Which of 13 sheets that contain tin has an energy above the bulk of 0.34 J/m², within 0.01 J/m²? The energy above the bulk is calculated with LDA in CP2K 2026.2, one candidate at a time.

Earlier calculations give the following values of layer spacing for the candidates:

```
candidate      form  layer spacing (Å)
Sn2SeS3    2 layers             5.6763
ZnSn3O4    3 layers             4.6701
TiSn4S10   2 layers             5.5643
PbSnS2     2 layers             5.6352
GeSn3Se8   2 layers             5.7950
SnO        4 layers             4.6794
MoSnS4     2 layers             5.5611
SnSeS      4 layers             5.8487
SnF4       3 layers             3.7278
ZrTiSn2S8  2 layers             5.6188
TiSnS4     2 layers             5.5037
SnSb2Te4   2 layers            13.5867
SnPbO2     4 layers             4.7669
```

In earlier results for sheets that contain tin, the energy above the bulk is mostly lower where the layer spacing is larger. Candidates are chosen accordingly. The search starts with TiSnS4, whose energy above the bulk comes out as 0.30 J/m². The result is too low, so ZnSn3O4 follows, with a smaller layer spacing of 4.6701 Å. It yields 0.37 J/m². The last two results, joined by a straight line, reach the target at a layer spacing of about 5.0274 Å. Of the remaining crystals, SnPbO2 with 4.7669 Å is closest. It gives 0.34 J/m². With the result inside the tolerance of the target, this crystal is the one sought. The search took three runs.